Using VASP with PBEsol, I went through 9 crystals of space group I-4m2 one at a time to find one with a minimum direct gap of 1.49 eV, within 0.05 eV. We already have the mean nearest-neighbour distance for all candidates from earlier calculations:

| candidate | mean nearest-neighbour distance (Å) |
|---|---|
| HfTiO4 | 1.9777 |
| Mg5Se4S | 2.5361 |
| Zn2CdSeS2 | 2.3872 |
| Al2In3Sb5 | 2.7485 |
| Mg3TeSe2 | 2.6167 |
| Ga3AsP2 | 2.3757 |
| Sc2H2C | 2.0189 |
| Hf2SiSnO8 | 1.8387 |
| Y2H2C | 2.1922 |

Past results on crystals of space group I-4m2 point one way. A larger mean nearest-neighbour distance usually comes with a smaller minimum direct gap, and that helps decide what to try.

First candidate: Al2In3Sb5. Its minimum direct gap comes out at 0.26 eV.

Too low. Going to a smaller mean nearest-neighbour distance, I picked Ga3AsP2 (2.3757 Å), which gives 1.28 eV.

The result is below the target, so the next candidate should have a smaller mean nearest-neighbour distance. Y2H2C has 2.1922 Å and comes out at 1.29 eV.

That's too low, so next is a crystal with a smaller mean nearest-neighbour distance: Sc2H2C, at 2.0189 Å. It gives 1.52 eV.

That is the one. Finished after four runs.